Minimum direct gap of SiO2 (P3_121) as a function of biaxial strain in the (0001) plane

Goal: find the biaxial strain in the (0001) plane at which the minimum direct gap of SiO2 (P3_121) reaches 6.024 eV, within 0.006 eV. Calculations with PBE in VASP. Runs are possible only at -2, -1, 0, +1 and +2 %.

First run at +1 % gives 5.927 eV. The value falls short of the target. A probe at 0 % returns 5.968 eV. Straight-line estimate: -1.4 %. Next run at -1 %, the nearest available, returns 6.005 eV. Right direction, not far enough. Next run at -2 %: 6.036 eV. Result of the search: no setting fits. The neighbours -2 % and -1 % bracket 6.024 eV, but both lie outside the tolerance. Closest is -2 % with 6.036 eV. A straight line through both results crosses 6.024 eV at roughly -1.6 %.